Search for the strain along [001] under uniaxial stress that brings the density of ZrTiPb2O6 (I4mm) to 7.99 g/cm³, within 0.01 g/cm³, using PBEsol calculations in VASP 6.6.1. We are restricted to 0, +0.8, +1.6 and +2.4 %. Any other setting cannot be run.

First run at 0 %: 8.09 g/cm³.

+1.6 % next, because the value is too high and stretching a crystal usually lowers its density. Result: 8.03 g/cm³.

Drawing a straight line through the last two points puts the target near +2.67 %. The closest setting on offer is +2.4 %. Result: 7.99 g/cm³.

Inside the tolerance, so search finished. Total: three runs.

The runs, tabulated in the order they were performed:

\begin{tabular}{lr}
\hline
strain (\%) & density (g/cm³) \\
\hline
0 & 8.09 \\
1.6 & 8.03 \\
2.4 & 7.99 \\
\hline
\end{tabular}